What biaxial strain in the (100) plane puts the maximum zone-centre phonon frequency without LO shift of AlGaAsP (Pmm2) at 393 cm⁻¹? Within 1 cm⁻¹ is good enough. We try settings one by one with PBEsol in VASP. The choices are 0, +0.75, +1.5 and +2.25 %. Those are the only settings we can run.

Let's begin at +0.75 %. We get 413 cm⁻¹. The value is too high. To see which way it moves, we need a second run. At 0 % it's 422 cm⁻¹. A linear estimate from the last two runs says about +2.42 %. Closest available is +2.25 %. It gives 393 cm⁻¹. This one is within the tolerance. So we are finished. It took three runs.